Suppose we want the volume per atom of BiSb3Te6 (R3m) to be 32.005 Å³, within 0.010 Å³. At which strain along [1-100] under uniaxial stress does this happen? We find out through calculations with PBE+D3(BJ), run in VASP. Only -1, -0.5, 0, +0.5 and +1 % are available as settings for the runs, and any answer must be chosen from among them.

To get started, we calculate at +1 % and obtain 32.096 Å³.

Since the result so far is too high and since stretching a crystal usually gives it more volume, the sensible next step is 0 %. Running it gives 31.998 Å³.

That result is close enough to the target, 32.005 Å³, and the search ends after two runs.